This page records a search among 13 crystals that contain oxygen for a longitudinal speed of sound of 8.0 km/s (tolerance 0.1 km/s). Each candidate was calculated individually with PBEsol as implemented in VASP.

The mean atomic mass is available for all candidates and is tabulated here.

| candidate | mean atomic mass (u) |
|---|---|
| Sc2TiSiO7 (Cm) | 25.26 |
| Mg2HfTiO6 (R3) | 37.10 |
| ZnSiO3 (Imm2) | 28.29 |
| ScTaO4 (P-1) | 48.32 |
| YBiO3 (P3m1) | 69.18 |
| AlBiO3 (R3c) | 56.79 |
| AgBO2 (I-42d) | 37.67 |
| CdO (zinc blende) | 64.20 |
| BaZr2PbO6 (Amm2) | 62.30 |
| HfSi2SnO8 (Pmmm) | 40.11 |
| NbCuO3 (C2/m) | 40.89 |
| BaMgAg2P2O8 (P-3m1) | 40.52 |
| CaZn3O4 (R-3m) | 37.53 |

For crystals that contain oxygen, earlier results indicate that the longitudinal speed of sound is mostly lower where the mean atomic mass is higher. The choice of candidates follows this tendency.

The search begins with CaZn3O4, which gives 6.4 km/s.

To raise the result, a candidate with a lower mean atomic mass is needed. Sc2TiSiO7, at 25.26 u, gives 8.1 km/s.

Since the value is within the tolerance, this crystal is identified as the one sought, and no further candidates need to be examined.